Using PBEsol in the unnamed plane-wave code, we look for the shear strain between [001] and [110] that brings the mean nearest-neighbour distance of Ir (fcc) to 2.659 Å, allowing a tolerance of 0.003 Å. Calculations are available only at the following settings: 0, +1.8, +3.6 and +5.4 %.

We begin at +1.8 %, where the calculation yields 2.691 Å. This is too high, and a single run does not show which way to go, so a second run is made at 0 %. It gives 2.708 Å.

From a linear estimate based on the last two runs, the target should lie near +5.2 %. A run at the nearest available setting, +5.4 %, gives 2.657 Å. That result is close enough to the target, so no further runs are needed. In total the search took three runs.